Finding the share of Sr replaced by Ca that gives SrO (rock salt) a chosen volume per atom

In this search, the setting that changes is the share of Sr replaced by Ca, and the goal is a volume per atom of 15.5 Å³ for SrO (rock salt), within 0.2 Å³. All runs use OFR2 in VASP. The calculations can only be carried out at a fixed set of settings, namely 0, 25, 50, 75 and 100 %.

At 100 %, the starting point, the result is 13.6 Å³.

The first run already used a setting at one end of the available range, and its result came out too low. That leaves only settings on one side to try, so the next run uses 50 %. It gives 15.4 Å³.

That result lies within the tolerance, and the search ends here, after two runs.